Screening of crystals that contain barium for a specified mean nearest-neighbour distance

We sought to identify which of 13 crystals that contain barium has a mean nearest-neighbour distance of 2.153 Å, to within 0.050 Å, by calculating the mean nearest-neighbour distance of one candidate at a time with PET-MAD-S 1.6 in UPET.

The candidates and their known mean atomic masses are listed in the table below.

| candidate | mean atomic mass (u) |
|---|---|
| Ba3SeS2 (P-3m1) | 92.5 |
| BaCaTi2O6 (Fm-3m) | 36.9 |
| BaMg2Pb (P4/mmm) | 98.3 |
| BaSrTi2O6 (Pm) | 41.7 |
| BaHgF4 (R-3m) | 69.0 |
| BaRh2Sb2 (I4/mmm) | 117.3 |
| Ba2SrTi3O9 (Pm) | 43.3 |
| BaSr2Pt3Sb3 (R32) | 140.3 |
| Ba2ZrS4 (I4/mmm) | 70.6 |
| Ba2Ag2BiP (P-6m2) | 121.7 |
| BaZrO2 (R3m) | 65.1 |
| BaCd2As2 (P-3m1) | 102.4 |
| Ba2HI2F (P2_1/m) | 91.4 |

In previous work on crystals that contain barium, crystals with a higher mean atomic mass were found for the most part to have a larger mean nearest-neighbour distance. This observation informed the order in which candidates were examined.

For the first candidate, BaRh2Sb2, the calculation gave 2.801 Å. Since the value was too high, Ba2ZrS4 was calculated next, its mean atomic mass of 70.6 u being lower. The result was 2.682 Å. The result lies above the target. The next candidate, BaCaTi2O6, has a lower mean atomic mass (36.9 u) and gave 2.127 Å. As the value lies within the tolerance, this is the crystal sought, found after three runs.